**Biaxial strain in the (001) plane as a route to a target minimum optical phonon frequency in SnF2 (P4_12_12)**

Calculations with PBEsol in VASP are used to find the biaxial strain in the (001) plane at which SnF2 (P4_12_12) has a minimum optical phonon frequency of 41.73 cm⁻¹. A deviation of up to 0.40 cm⁻¹ is accepted. Runs can only be done at -1, 0, +1 and +2 %.

The first setting is 0 %, and it gives 38.68 cm⁻¹.

That is too low. One run does not show which way to go, so a second run is made at +1 %. It gives 41.94 cm⁻¹.

That lies within the tolerance around the target of 41.73 cm⁻¹. The search stops here.